Screening crystals of space group Fm-3m for a chosen value of the minimum direct gap

This section seeks, among 12 crystals of space group Fm-3m, one whose minimum direct gap is 2.5 eV within 0.2 eV. Each candidate is calculated in turn with r2SCAN in VASP 6.6.1. Values of the formation energy, known from earlier calculations, are collected below for all candidates.

| candidate | formation energy (eV/atom) |
|---|---|
| YAg3Br6 | −0.885 |
| Cs2LiYCl6 | −2.458 |
| BiF3 | −2.413 |
| Ca2ZrHfO6 | −3.521 |
| K2PtI6 | −1.033 |
| Rb2LiSbI6 | −1.239 |
| Tl3BiCl6 | −1.087 |
| Ba2ZrTiS6 | −2.012 |
| Ba2TaAsO6 | −2.719 |
| Li2PtCl6 | −1.091 |
| Na3YCl6 | −2.154 |
| Sr6BiPN2 | −1.026 |

As earlier results for crystals of space group Fm-3m show, those with a higher formation energy tend to have a smaller minimum direct gap, which serves as a guide in choosing candidates. Starting with BiF3, the calculation gives 4.9 eV. With the value too high, Rb2LiSbI6 follows, having a higher formation energy of −1.239 eV/atom. It gives 2.4 eV. With this result inside the tolerance, the search among crystals ends after two runs.